Here we search 11 crystals of space group Pm that contain selenium for a band gap of 1.193 eV. The tolerance is 0.080 eV. We calculate one candidate after the other with r2SCAN in GPAW.

The table below lists the formation energy for every candidate, taken from earlier calculations.

| candidate | formation energy (eV/atom) |
|---|---|
| Ba2GeTeSe2S | -1.520 |
| Mg2BeCd2HgSe6 | -0.901 |
| ZnCd3SeS3 | -0.836 |
| Mg3ZnSeS3 | -1.459 |
| Cd10Te3Se5S2 | -0.686 |
| MgZn3SeS3 | -1.115 |
| Ge2Sn6Te2Se5S | -0.317 |
| ZnCd3Te2SeS | -0.608 |
| Cd5TeSe3S | -0.711 |
| Cd4SeS3 | -0.801 |
| Bi4Se3SI4 | -0.569 |

To choose, we use what earlier results show for crystals of space group Pm that contain selenium. Those with a higher formation energy mostly have a smaller band gap.

First candidate: ZnCd3Te2SeS. Its band gap is 0.324 eV.

That is too low. So next we pick a crystal with a lower formation energy: Mg2BeCd2HgSe6, at -0.901 eV/atom. It gives 1.574 eV.

From the last two results, a straight line points to a formation energy of roughly -0.812 eV/atom. We take Cd4SeS3, with -0.801 eV/atom, as the closest. It gives 1.373 eV.

A linear estimate through the last two points gives a formation energy of about -0.711 eV/atom. Among the remaining crystals, Cd5TeSe3S is nearest (-0.711 eV/atom). We get 0.676 eV.

After four runs, the search stops here without a match. The results so far, read together with the rule that guided the search, put the wanted formation energy between -0.801 eV/atom and -0.711 eV/atom. None of the untried candidates falls in that range. The closest result was for Cd4SeS3, at 1.373 eV.